The aim of this series of runs is to find the strain along [0001] under uniaxial stress at which the uniaxial stress of ScAl2GaO6 (P-3m1) reaches -8.56 GPa, within 0.80 GPa. Each run is a PBEsol calculation in VASP. Runs can be carried out at -3, -1.5, +1.5 and +3 % and at no other settings.

The first run, at -1.5 %, gives -4.12 GPa.

The result up to here was too high. Given that more stretching needs more tensile stress, the appropriate next setting was -3 %, and it gave -8.21 GPa.

The result falls within the tolerance around the target -8.56 GPa, which ended the search after two runs.